Finding the pressure that sets the lattice parameter c of InCuH2O2 (P-4m2)

Which pressure gives InCuH2O2 (P-4m2) a lattice parameter c of 2.832 Å, within 0.005 Å? Runs with PBE+D3(BJ) in GPAW 26.7.0 are used to find it. Runs are available only at 0, 2, 4, 6 and 8 GPa.

At 6 GPa, the first run gives 2.746 Å.
The last result was too low. The next setting was chosen on the side indicated by a known effect. That effect is that pressure usually shortens the lattice parameters. With 2 GPa, the value is 2.798 Å.
The last two runs, joined by a straight line, point to about −0.6 GPa. The next run is at 0 GPa, the nearest setting. It gives 2.831 Å.
The search finished after three runs. The last result is within the tolerance.